Which of 14 crystals that contain nitrogen has an effective hole mass of 0.493 mₑ, within 0.020 mₑ? We calculate the effective hole mass with r2SCAN in VASP, one candidate at a time.

From earlier calculations we already know the band gap of every candidate, as the following table shows.

```
candidate	structure	band gap (eV)
ZnCd2WN4	Pc	1.80
Al3GaB2N6	P3m1	4.06
Al3Ga2In3N8	Pm	1.55
Al4InN5	R-3m	3.58
YSc6GaN8	C2	0.73
AlGa2N3	Immm	1.93
YScIn2N4	R-3m	2.37
In3BN4	R-3m	0.58
ZrHfSN2	Cm	1.28
YSc2GaN4	P4/mmm	0.68
Y3Sc2InN6	P2/m	0.98
Zr3Hf3S2N6O	Cm	1.57
B3As2N	Imm2	0.36
Sc3Al2GaN6	Amm2	1.98
```

For crystals that contain nitrogen, earlier results suggest that the effective hole mass is mostly larger where the band gap is larger. We use this as a guide.

Starting with AlGa2N3, we obtain 0.586 mₑ.

The result lies above the target, so we pick Al3Ga2In3N8, whose band gap of 1.55 eV is smaller. Its result is 0.532 mₑ.

We next take ZrHfSN2, whose band gap of 1.28 eV is closest to the linear estimate of 1.28 eV from the last two results. It gives 0.492 mₑ.

This crystal meets the target within the tolerance, and no further candidates need to be checked.